The aim is to find, among 11 crystals that contain germanium, one with an effective electron mass of 0.586 mₑ (tolerance 0.010 mₑ). Candidates are calculated one by one using r2SCAN in GPAW 26.7.0. The crystal structures had been relaxed beforehand with rev-vdW-DF2, not with the method used for these calculations. The candidates and their band gaps, as obtained in earlier calculations, are as follows:

| candidate | structure | band gap (eV) |
|---|---|---|
| GeBi4Te7 | P-3m1 | 0.6 |
| Sc2Ge2Se5 | P-3m1 | 1.0 |
| Sc2Ge2S5 | P-3m1 | 1.1 |
| GeC | P6_3/mmc | 0.6 |
| MgGeO2 | P4mm | 1.8 |
| Ge2SeS | P2_1/m | 1.1 |
| GeSnTeSe | Pmc2_1 | 0.5 |
| Ge4TeSeS2 | Cm | 1.0 |
| Ge8Te2Se5S | Pm | 0.6 |
| MgGeO2 | P4/nmm | 1.2 |
| Ge4TeSe3 | P4mm | 0.4 |

Earlier results for crystals that contain germanium show that those with a larger band gap mostly have a larger effective electron mass, and this guided the choice of candidates.

The search begins with Sc2Ge2Se5, whose effective electron mass comes out at 0.294 mₑ. Too low. Moving to a larger band gap, the search takes MgGeO2 (P4mm), at 1.8 eV, which returns 0.585 mₑ. This crystal meets the target within the tolerance, and the search finished after two runs.